This search targets a change in volume per atom of −0.85 %, within 0.10 %, for TiTaSi3Ge (C2), varying the pressure. All runs use PBEsol in GPAW 26.7.0. Calculations are available only at the following settings: 1.5, 3, 4.5 and 6 GPa.

The search starts at 4.5 GPa, with a result of −2.54 %.

Too low so far. The direction cannot be inferred from a single run, so the next run is at 3 GPa, with a result of −1.73 %.

Linear estimation from the last two runs places the target near 1.4 GPa. The closest available setting, 1.5 GPa, gives −0.89 %.

This meets the target within the tolerance. In total, three runs were needed.